With r2SCAN in GPAW, 10 films with (110) faces are calculated one at a time until an ionisation energy within 0.070 eV of 4.631 eV is found. The structures used here come from an earlier relaxation carried out with PBE. Earlier calculations give the following values of band gap for the candidates.

| candidate | crystal structure | film | band gap (eV) |
|---|---|---|---|
| SiSe2(110) | I-42d | 6.0 Å | 2.1 |
| TiSnSe4(110) | Imma | 5.3 Å | 0.7 |
| InAs(110) | zinc blende | 8.7 Å | 1.1 |
| GeSn(110) | zinc blende | 11.0 Å, H-capped | 0.6 |
| In2SbP(110) | – | 8 Å, Sb at the surface | 0.9 |
| CuInS2(110) | I-42d | 9.9 Å | 0.8 |
| SiGe(110) | zinc blende | 21.8 Å, H-capped | 1.0 |
| BN(110) | zinc blende | 16.6 Å | 3.1 |
| AlAs(110) | zinc blende | 4.1 Å | 2.3 |
| SiGeSn2(110) | C2/m | 6.1 Å, H-capped | 1.9 |

Earlier work on films with (110) faces shows that a larger band gap is mostly found together with a higher ionisation energy, and this is used to direct the search. Candidate 1: SiGeSn2(110). Result: 5.303 eV. Since the value lies above the target, InAs(110) is chosen for its smaller band gap of 1.1 eV. Its result is 5.166 eV. Too high. Moving to a smaller band gap, the search takes GeSn(110), whose band gap is 0.6 eV, and obtains 4.608 eV. This crystal meets the target of 4.631 eV, which concludes the search after three runs.